There are 11 sheets that contain selenium to choose from. We look for one with an interlayer binding energy of 0.3414 J/m², within 0.0100 J/m², calculating one candidate at a time with LDA in Quantum ESPRESSO.

Earlier calculations give the layer spacing of every candidate. These values are collected in the following table.

<table>
<tr><th>candidate</th><th>form</th><th>layer spacing (Å)</th></tr>
<tr><td>PtTeSe</td><td>turned 180°, Te over Te</td><td>5.27</td></tr>
<tr><td>Ga2TeSe</td><td>turned 180°, Te over a hollow</td><td>7.92</td></tr>
<tr><td>ZrSeS</td><td>turned 180°, S over Se</td><td>6.38</td></tr>
<tr><td>PtSe2</td><td>parallel, Se over Pt</td><td>5.54</td></tr>
<tr><td>MoSe2</td><td>parallel, Se over Se</td><td>7.12</td></tr>
<tr><td>NbTeSe</td><td>turned 180°, Se over a hollow</td><td>6.34</td></tr>
<tr><td>SnSe2</td><td>turned 180°, Se over Se</td><td>6.90</td></tr>
<tr><td>WSe2</td><td>turned 180°, Se over a hollow</td><td>6.57</td></tr>
<tr><td>MoTeSe</td><td>parallel, Se over Te</td><td>7.40</td></tr>
<tr><td>NbSe2</td><td>turned 180°, Se over a hollow</td><td>6.05</td></tr>
<tr><td>WSeS</td><td>turned 180°, S over W</td><td>6.23</td></tr>
</table>

Among sheets that contain selenium, a larger layer spacing has in earlier results mostly gone together with a lower interlayer binding energy. The search draws on this tendency.

1. For ZrSeS, the first candidate, the calculation yields 0.1159 J/m².
2. This is too low, so a crystal with a smaller layer spacing comes next. It is PtTeSe, with a layer spacing of 5.27 Å, and it gives 0.3435 J/m².

The result falls within the tolerance around the target. This crystal is therefore the one looked for, found after two runs.